The density of GaAlN2 (P4/mmm) should reach 5.93 g/cm³, within 0.02 g/cm³. The biaxial strain in the (001) plane needed for this is found from PBE+D3 calculations in VASP 6.6.1. Calculations are available only at the following settings: -2.4, -1.2, 0, +1.2 and +2.4 %.

The run at 0 % comes first and gives 5.78 g/cm³. It is known that stretching a crystal usually lowers its density. As the value is too low, the search moves to -2.4 % and obtains 5.94 g/cm³. The value falls inside the tolerance around the target, 5.93 g/cm³, and the search ends.